### Searching among crystals of space group P-6m2 for a target minimum direct gap

We screen 8 crystals of space group P-6m2 for a minimum direct gap of 3.2 eV, allowing 0.1 eV, with sequential SCAN calculations in GPAW. The crystal structures come from a prior relaxation with PBEsol. The candidates and their known mean atomic mass are as follows.

```
candidate  mean atomic mass (u)
AlGaIn2O6                 42.23
Mg3ZnSe4                  56.77
AlGaIn2S6                 51.87
Mg3ZnO4                   25.29
KSrCO3F                   29.39
KSrGeO3F                  38.05
KSrSiO3F                  31.69
Sc5GaN6                   31.55
```

The choice of candidates follows a trend seen in earlier results for crystals of space group P-6m2. In these, a higher mean atomic mass usually comes with a smaller minimum direct gap.

The first candidate is Sc5GaN6, whose minimum direct gap comes out at 1.9 eV. To bring the value up, we move to Mg3ZnO4, which has a lower mean atomic mass (25.29 u). Its result is 3.3 eV. This crystal fulfils the criterion, which concludes the search.